To pin down the strain along [1-100] under uniaxial stress at which InBO3 (R-3c) had a minimum direct gap of 5.573 eV, within 0.008 eV, a series of GLLB-SC runs was made in GPAW 26.7.0. Before these calculations, the crystal structures had been relaxed with r2SCAN. Only a fixed set of settings was available for the simulations: -2, -1, 0, +1 and +2 %.

The first run, at 0 %, gave 5.719 eV. Too high, and with only one point the direction was unknown. A second run at +2 % gave 5.575 eV. This settled it: +2 % gave 5.575 eV, meeting the target of 5.573 eV after two runs.